The pressure at which the density of KScHf2O6 (Amm2) reaches 6.837 g/cm³, within 0.020 g/cm³, was sought by calculations at the PET-OMAD-S+D3(BJ) level with UPET. Runs are available at 0, 2.5, 5 and 10 GPa only.

The first run, at 0 GPa, gave 6.686 g/cm³. So far the result is too low. It is known that pressure raises the density. Accordingly, 2.5 GPa is chosen as the next setting, and 6.797 g/cm³ is obtained. The previous change proved too small. Proceeding in the same direction, a run at 10 GPa was carried out and yielded 7.098 g/cm³. As the results at 2.5 GPa and 10 GPa enclose the target, a run at 5 GPa was carried out next. The result was 6.902 g/cm³. Between 2.5 GPa and 5 GPa, which are neighbours among the available settings, the target of 6.837 g/cm³ is passed, but neither of their results falls within the tolerance. The result closest to the target is that of 2.5 GPa, with 6.797 g/cm³. By a straight line between the two results, the target would be reached at about 3.5 GPa.